## Exercise: finding a target elastic constant C33 among crystals of space group P4/mmm

In this exercise, the elastic constant C33 of 11 crystals of space group P4/mmm is calculated one candidate at a time, using SevenNet-0 in SevenNet, until one comes within 10.00 GPa of 125.61 GPa. The following table gives the mean nearest-neighbour distance for each candidate, as found in earlier calculations.

| candidate | mean nearest-neighbour distance (Å) |
|---|---|
| Zr3HfN4 | 2.2741 |
| Cr5Ni4Pt | 2.5257 |
| Mg6ZnSn | 3.0603 |
| CdGeSe2 | 2.8505 |
| Co6PdPt | 2.5755 |
| Mn6AlGaC2 | 2.0606 |
| MoTeO6 | 1.9125 |
| Sr3Hf2NbO9 | 2.2276 |
| ZnFeCo2 | 2.4718 |
| Ba2ZrTaO6 | 2.2487 |
| Sr2ScTaO6 | 2.1517 |

Previous work on crystals of space group P4/mmm shows that a larger mean nearest-neighbour distance mostly comes with a lower elastic constant C33, which gives us a sensible order in which to try the candidates.

First, Ba2ZrTaO6 is calculated, giving an elastic constant C33 of 283.47 GPa. This is too high, so the next candidate should have a larger mean nearest-neighbour distance: Cr5Ni4Pt, with 2.5257 Å. It gives 345.77 GPa. Contrary to the rule of thumb, Cr5Ni4Pt takes us further from the target. Clearly the mean nearest-neighbour distance does not decide everything, but we carry on. To bring the value down, we pick a crystal with a larger mean nearest-neighbour distance: Mg6ZnSn, at 3.0603 Å. This gives 54.19 GPa. The last two results, joined by a straight line, point to a mean nearest-neighbour distance near 2.9294 Å. We therefore try CdGeSe2 (2.8505 Å), the nearest remaining candidate, and obtain 122.11 GPa. The target of 125.61 GPa is met within the tolerance, so this is the crystal we wanted.